Finding the biaxial strain in the (110) plane that gives Al2Pt (antifluorite) a target Drude plasma energy

At which biaxial strain in the (110) plane does the Drude plasma energy of Al2Pt (antifluorite) reach 7.897 eV, within 0.006 eV? We answer this with PBEsol calculations in GPAW 26.7.0. Our choice is restricted to 0, +0.8, +1.6 and +2.4 %, because these are the only settings at which a run can be done.

Our first calculation is at 0 %. It gives 8.006 eV. The first run used a setting at one end of the range, and its value came out too high. That leaves only settings on one side, so the next run uses +0.8 %, which gives 7.980 eV. The direction was right, the step too short. At +1.6 %, further on, the result is 7.952 eV. We moved in the right direction, just not far enough. The next run, at +2.4 %, gives 7.896 eV. With this, we are within the tolerance of the target, and no further runs are needed. Interpolated between the runs, exactly 7.897 eV corresponds to about +2.386 %.